Among 11 crystals that contain titanium, we looked for a crystal with a mean nearest-neighbour distance of 2.70 Å, within 0.03 Å. Each candidate was calculated separately with PBE in CP2K 2026.2.

The mean atomic mass of each candidate was already known and is listed below.

| candidate | structure | mean atomic mass (u) |
|---|---|---|
| TiMo | Cmmm | 71.91 |
| TiWGeC | R3m | 79.09 |
| Zr4Ti3VSi8 | Pm | 49.01 |
| Sr2TiBiO6 | P4/mmm | 52.81 |
| TiTaCrC | P-3m1 | 73.21 |
| ZrTiSi4 | Pmmn | 41.91 |
| HfTiO4 | P-3m1 | 48.39 |
| TiNb2Ru3 | P4/mmm | 89.48 |
| Ba3ZrTi2O9 | Pmm2 | 49.53 |
| Ba2TiPbO6 | Fm-3m | 62.57 |
| TiAl3O6 | R3 | 22.48 |

Earlier results for crystals that contain titanium showed that those with a higher mean atomic mass mostly had a larger mean nearest-neighbour distance, and this guided the choice of candidates.

First, Sr2TiBiO6 was calculated, giving a mean nearest-neighbour distance of 2.18 Å. The value fell short of the target, so the search turned to a crystal with a higher mean atomic mass, TiNb2Ru3 at 89.48 u. The result was 2.71 Å. With this result close enough to 2.70 Å, the search among the crystals was complete.